Our task is to find, among 12 crystals of four elements, a crystal whose Debye temperature is 179.5 K, within 20.0 K. Each candidate is calculated in turn with PET-OMat-S, using UPET 0.3.1.

The mean nearest-neighbour distance of each candidate is known from earlier calculations and is listed below.

| candidate | structure | mean nearest-neighbour distance (Å) |
|---|---|---|
| TiCu2AgW | I4mm | 2.708 |
| Mg3Zn2CdTe6 | P31m | 2.741 |
| In4CdP4Se | R3m | 2.579 |
| ZrTiVSi6 | P2 | 2.540 |
| BeCdSi2P4 | I-4 | 2.277 |
| Co4Mo4SiGe3 | P-43m | 2.419 |
| Zn2CdHgS4 | P3m1 | 2.430 |
| K2TiMoO6 | P4/mmm | 2.095 |
| Ta5Nb3C2N2 | Pm | 2.182 |
| CoIrRuSi6 | P3m1 | 2.377 |
| CrW2MoN4 | P3m1 | 2.136 |
| AlGaPN | Pm | 2.060 |

To choose the next candidate, we use a trend seen in earlier results for crystals of four elements: where the mean nearest-neighbour distance is larger, the Debye temperature is mostly lower.

We begin with Ta5Nb3C2N2, for which the calculation gives 394.8 K. The value lies above the target. Moving to a larger mean nearest-neighbour distance, we calculate ZrTiVSi6, whose mean nearest-neighbour distance is 2.540 Å, and get 622.6 K. The result for ZrTiVSi6 moved away from the target, against the rule of thumb, so the mean nearest-neighbour distance is not all that counts. We continue the search. Since we are above the target, we choose a crystal with a larger mean nearest-neighbour distance. Mg3Zn2CdTe6, at 2.741 Å, gives 187.9 K. That is close enough to the target of 179.5 K, so this crystal is our answer.